## Searching crystals of space group C2/m for a target transverse speed of sound

This search asks which of 14 crystals of space group C2/m has a transverse speed of sound of 3.070 km/s to within 0.100 km/s. Candidates are calculated one by one with PET-OMat-S, using UPET 0.3.1.

The mean nearest-neighbour distance of each candidate is known from previous calculations and is given in the table.

```
candidate   mean nearest-neighbour distance (Å)
ZrHf2TiN4                                  2.22
In2Ag3Sn2                                  2.97
ScBiN2                                     2.28
Fe5Ni                                      2.46
Co2NiRuSi8                                 2.33
Zr2TaMoC4                                  2.25
Mn2Fe2Co                                   2.42
Sc2AlIn2N5                                 2.19
ZrPt2SnS8                                  2.45
WMo5N6                                     2.17
CaScGa8                                    2.63
Zr2HfCrN4                                  2.19
ZnCd2C3N6                                  1.51
Ni2Cu5                                     2.51
```

Earlier results for crystals of space group C2/m show that those with a larger mean nearest-neighbour distance mostly have a lower transverse speed of sound. This guides the choice of candidates. For Fe5Ni, the first candidate, the transverse speed of sound is 2.861 km/s. That falls short. A crystal with a smaller mean nearest-neighbour distance is next, namely Mn2Fe2Co at 2.42 Å, giving 3.066 km/s. So this is the crystal that matches the target of 3.070 km/s, and the search ends.